The task is to find the strain along [110] under uniaxial stress at which Si5Ge3 (P-43m) has a mean nearest-neighbour distance of 2.3697 Å, to within 0.0007 Å. Each run uses PBEsol in GPAW. Runs can only be done at -2.25, -1.5, -0.75 and 0 %. Nothing in between is available.

Starting at 0 %, the calculation returns 2.3797 Å. The value so far is too high. Since stretching a crystal usually moves its atoms apart, the next run moves to -0.75 %, which gives 2.3749 Å. The linear estimate from the last two runs puts the target near -1.56 %. We run at -1.5 %, the closest setting, and obtain 2.3701 Å. This meets the tolerance, which ends the search after three runs.